# Search over the biaxial strain in the (110) plane for a specified volume per atom in Cd2Co3Ni3C2 (P4mm)

At what biaxial strain in the (110) plane does the volume per atom of Cd2Co3Ni3C2 (P4mm) reach 11.54 Å³, to within 0.01 Å³? This is answered with a series of PET-OMat-S calculations in UPET. The permitted settings are fixed at 0, +0.5, +1 and +1.5 %, and no other values can be requested.

At +0.5 %, the initial run yields 11.42 Å³. At this point the result is too low. It is known that stretching a crystal usually gives it more volume, so the search moves to +1 %, obtaining 11.48 Å³.

The last two runs, joined by a straight line, point to about +1.50 %. Running at the nearest available setting, +1.5 %, gives 11.54 Å³. This meets the target of 11.54 Å³ within the tolerance, which concludes the search.